### Shear modulus among crystals of space group P3m1 that contain phosphorus

Problem: find one of 13 crystals of space group P3m1 that contain phosphorus with a shear modulus of 27.3 GPa, allowing 0.8 GPa. Calculations use PET-OMat-S+D3(BJ) in UPET, one candidate at a time.

For each candidate, the mean nearest-neighbour distance from earlier calculations is:

| candidate | mean nearest-neighbour distance (Å) |
|---|---|
| Al3As2P | 2.4056 |
| ZrPCl | 2.5743 |
| ZrPI | 2.6945 |
| Al2GaSbP2 | 2.4042 |
| TiPBr | 2.4859 |
| AlInAsP | 2.4719 |
| Al4Ga2Sb4AsP | 2.5316 |
| GaInP2 | 2.4100 |
| InBSbP | 2.1914 |
| Ga2InP3 | 2.3835 |
| CaMg2BiP | 2.7369 |
| AlGaPN | 2.0638 |
| GaIn5As5P | 2.5756 |

In earlier results for crystals of space group P3m1 that contain phosphorus, crystals with a larger mean nearest-neighbour distance mostly have a lower shear modulus. This rule, which applies to crystals of space group P3m1 that contain phosphorus, directs the search. Start with ZrPI. The result is 19.1 GPa. The result falls short of the target. We therefore choose Al4Ga2Sb4AsP, whose mean nearest-neighbour distance is smaller (2.5316 Å), and obtain 31.4 GPa. The line through the two most recent results reaches the target near a mean nearest-neighbour distance of 2.5859 Å. We take GaIn5As5P (2.5756 Å) and obtain 27.2 GPa. The search therefore ends with this crystal.